## Screening of crystals of four elements for mean nearest-neighbour distance

The search seeks, among 13 crystals of four elements, one with a mean nearest-neighbour distance of 1.9145 Å to within 0.0300 Å, calculating each candidate in turn with WC in SIESTA 5.4.2. Each candidate's mean atomic mass, known in advance, is given below.

```
candidate	structure	mean atomic mass (u)
KNaHI	P4mm	47.5
AlGaIn2O6	Cm	42.2
CaNb2PbO6	P4/mmm	52.9
AlInCu2O4	P-3m1	41.6
Ba2LaTaO6	C2/m	69.1
Zn4CdSnO6	R3	49.1
Ca2LaSiP	P4mm	55.6
HfTiW2Mo2	Imm2	131.0
GaIn2AsP2	Imm2	72.7
Ba2YTaO6	C2/m	64.1
HfTi5C3N3	Cm	41.3
NiPtSiGe	Pm	88.6
Cs2AuBiBr6	P4/mmm	115.1
```

Candidates are selected according to a trend among crystals of four elements: earlier results show that a higher mean atomic mass mostly goes with a larger mean nearest-neighbour distance.

The first calculation, of Ba2LaTaO6, yields 2.1750 Å. The value is too high. KNaHI is calculated next, because its mean atomic mass of 47.5 u is lower. The result is 2.6286 Å. The value for KNaHI runs against the expected trend, and mean atomic mass alone does not determine the outcome. To lower the result, AlInCu2O4, with a lower mean atomic mass of 41.6 u, is calculated next: 1.9028 Å. It is thus the crystal sought, found after three runs.